Volume per atom of ZrTi3Si3Ge (Pm) as a function of biaxial strain in the (010) plane

Search for the biaxial strain in the (010) plane that brings the volume per atom of ZrTi3Si3Ge (Pm) to 15.346 Å³, within 0.030 Å³. The values are calculated with PET-OMAD-S in UPET 0.3.1. Only the following settings are available: -1.5, -0.75, 0, +0.75 and +1.5 %.

At 0 %, the first run gives 15.504 Å³. Because stretching a crystal usually gives it more volume and the current value is too high, the next setting to try is -0.75 %. This yields 15.360 Å³. The target was 15.346 Å³. This result is within the tolerance, so the search ends.